Tuning the band gap of Ta2O5 (Cm) through the share of Ta replaced by Nb

At which share of Ta replaced by Nb does the band gap of Ta2O5 (Cm) reach 3.19 eV, within 0.01 eV? Calculations with LAK in VASP 6.6.1 should answer this. All structures had been relaxed with r2SCAN before these calculations. Keep in mind that runs are restricted to 0, 33.3, 66.7, 83.3 and 100 %.

Run one is at 33.3 % and yields 3.32 eV.

That is too high. One run alone does not tell which way to go, so the next is at 66.7 %. It gives 3.23 eV.

Drawing a straight line through the last two results gives roughly 82 %. The nearest setting we can use is 83.3 %, and it gives 3.17 eV.

The search ends without a match. The target of 3.19 eV falls between the results for 66.7 % and 83.3 %, two neighbouring settings, and neither result is close enough. 83.3 % comes nearest with 3.17 eV. Interpolating linearly puts the target at about 78 %.